In this example we search 11 gallium-doped crystals for one with a change in volume per atom of −1.720 %, within 0.100 %. Each candidate's change in volume per atom is calculated in turn with PBEsol in the unnamed code.

From earlier calculations we already know the distance to the site's neighbours of each candidate:

| candidate | crystal structure | defect | mean distance to neighbours (Å) |
|---|---|---|---|
| TiSi | Pnma | Ga-doped, cell of 32 atoms | 2.60 |
| Zn2Cd2HgS5 | R3m | Ga-doped, cell of 40 atoms | 2.41 |
| YAl3B4O12 | R32 | Ga-doped, cell of 40 atoms | 1.77 |
| Ge4Sn2Te3Se3 | Cm | Ga-doped, cell of 36 atoms | 2.95 |
| CuPN2 | I-42d | Ga-doped, cell of 32 atoms | 1.89 |
| ScAgGe | P-62m | Ga-doped, cell of 54 atoms | 2.70 |
| VW3Si6Ge2 | C2/m | Ga-doped, cell of 36 atoms | 2.65 |
| Al2Ru | Fddd | Ga-doped, cell of 48 atoms | 2.64 |
| ZnCdHgTe3 | P3m1 | Ga-doped, −2.4% biaxial strain in the (0001) plane, cell of 24 atoms | 2.68 |
| Th3B2C3 | P2/m | Ga-doped, cell of 32 atoms | 1.92 |
| ZnBeTe2 | I-42d | Ga-doped, cell of 32 atoms | 2.75 |

For gallium-doped crystals, earlier results suggest that the change in volume per atom is mostly smaller where the distance to the site's neighbours is larger. This is our guide in choosing the next candidate.

We start with Ga-doped VW3Si6Ge2, whose change in volume per atom comes out as 0.544 %. Since the value is too high, we look for a larger distance to the site's neighbours. Ga-doped Ge4Sn2Te3Se3 has 2.95 Å, and its result is −1.673 %. That falls within the tolerance, so the search among the crystals is complete.